The task is to pick from 8 crystals that contain zirconium the one whose minimum direct gap is 4.555 eV, to within 0.200 eV. Each candidate in turn is calculated with HSE06, using VASP 6.6.1. PBEsol was used for the relaxation that preceded these calculations.

As a guide, here is the known mean atomic mass of every candidate.

| candidate | mean atomic mass (u) |
|---|---|
| ZrSnO4 (Pc) | 45.7 |
| ZrSiO4 (I4_1/amd) | 30.6 |
| Mg2ZrTiO6 (P4mm) | 28.4 |
| ZrHf2TiSe8 (P-42m) | 94.0 |
| Zr2HfTiO8 (Pm) | 44.7 |
| ZrTi2Pb3O9 (Cm) | 63.5 |
| Zr2HfTiS8 (C222) | 55.4 |
| Ca2ZrTiO6 (Amm2) | 31.5 |

Earlier results for crystals that contain zirconium link the two properties: a higher mean atomic mass usually means a smaller minimum direct gap. We use this to choose.

The first calculation, for ZrHf2TiSe8, gives a minimum direct gap of 1.024 eV. The result falls short of the target, so a lower mean atomic mass is needed. Zr2HfTiS8 has 55.4 u and gives 0.659 eV. The rule of thumb failed for Zr2HfTiS8. Its result is further from the target, so mean atomic mass is not the whole story. The search continues. Since the value is too low, the next candidate has a lower mean atomic mass. That is Mg2ZrTiO6, with 28.4 u. Its result is 4.655 eV. The target was 4.555 eV, and this crystal meets it. We stop after three runs.